Selection of a crystal from crystals that contain tantalum by its maximum zone-centre phonon frequency without LO shift

The search is for a crystal among 13 crystals that contain tantalum whose maximum zone-centre phonon frequency without LO shift is 445 cm⁻¹ within 10 cm⁻¹. Calculations with PET-OMat-S in UPET 0.3.1 are done for one candidate at a time. The mean atomic mass is already known for every candidate and is listed below.

```
candidate    structure  mean atomic mass (u)
TiTaVC2            R3m                    61
Ti3Ta2VN6         Amm2                    53
HfTaCrN3          P3m1                    76
TiTaSiGe          Pmmm                    82
Ta3Ir4MoSi4         Pm                   127
K2TaBiO6        P4/mmm                    56
TiTa2NbO8         Pmmm                    53
Ta5VC4           P-3m1                   100
LiScTa        P6_3/mmc                    78
Ti2TaNbCo8        P3m1                    70
HfTi2TaSi4        Pmm2                    71
Ta2MoC3         I4/mmm                    82
HfTaNb4N6         P3m1                    68
```

Previous results on crystals that contain tantalum were used as a guide. For these, a higher mean atomic mass has mostly been accompanied by a lower maximum zone-centre phonon frequency without LO shift.

A first calculation for Ta2MoC3 yields 659 cm⁻¹.

This is too high, so a crystal with a higher mean atomic mass is taken next: Ta5VC4, with a mean atomic mass of 100 u. It gives 659 cm⁻¹.

Too high a value is obtained, so the search moves to a higher mean atomic mass. Ta3Ir4MoSi4, at 127 u, gives 441 cm⁻¹.

The search therefore stops here, since this is the crystal that was sought.